Calculations with r2SCAN+D3(BJ)-ATM in the unnamed plane-wave code are run on one candidate at a time to find which of 9 films that contain oxygen has an ionisation energy of 6.407 eV, within 0.100 eV. The geometries come from an earlier relaxation with r2SCAN and were kept as they were for the present calculations.

Earlier calculations give the band gap of each candidate, and these values are listed in the following table.

```
candidate,crystal structure,film,band gap (eV)
ScIn2Cu3O6(010),C2/m,4.9 Å,0.9
LiNbO3(001),C2/c,14.7 Å,3.2
LiNbO2(11-20),P6_3/mmc,4.3 Å,0.2
KNa2AsO4(100),I-42m,11.5 Å,4.0
MgZn4O5(110),I4/mmm,4.3 Å,1.6
LaYO3(10-10),R32,5.2 Å,2.7
ZrHf3O8(100),Cmmm,10.3 Å,3.1
AlInCu2O4(10-10),P-3m1,8.0 Å,0.7
TiO2(11-20),P6_222,6.7 Å,3.2
```

In earlier results for films that contain oxygen, a higher ionisation energy mostly appears together with a larger band gap, and the search used this relation to decide which candidates to calculate.

The search begins with MgZn4O5(110), and the calculation gives 5.098 eV. To bring the value up, the search turns to LaYO3(10-10), which has a larger band gap of 2.7 eV. Its result is 4.204 eV. With LaYO3(10-10), the result moved the wrong way despite the rule of thumb, so other factors besides the band gap play a part. The search is continued. Being below the target, this calls for a larger band gap. The next candidate is therefore KNa2AsO4(100), whose band gap of 4.0 eV leads to 6.569 eV. Being above the target, this calls for a smaller band gap. The next candidate is therefore LiNbO3(001), whose band gap of 3.2 eV leads to 6.464 eV. This crystal is the one that was looked for, and the search stopped here.